### Dependence of the minimum direct gap of BN (P6_3/mmc) on strain along [1-100] under uniaxial stress

The question was at which strain along [1-100] under uniaxial stress the minimum direct gap of BN (P6_3/mmc) comes to 4.742 eV, within 0.006 eV. We answered it with HSE06@PBE calculations in GPAW. Structural relaxation was carried out earlier with a separate method, rev-vdW-DF2. Runs can be performed at -1.6, -0.8, 0, +0.8 and +1.6 %, and at no other setting.

A first calculation at 0 % yielded 4.805 eV.

The result exceeded the target. A second run at +1.6 % was needed to see which way to move, and it gave 4.745 eV.

This meets the tolerance. In total, the search required two runs.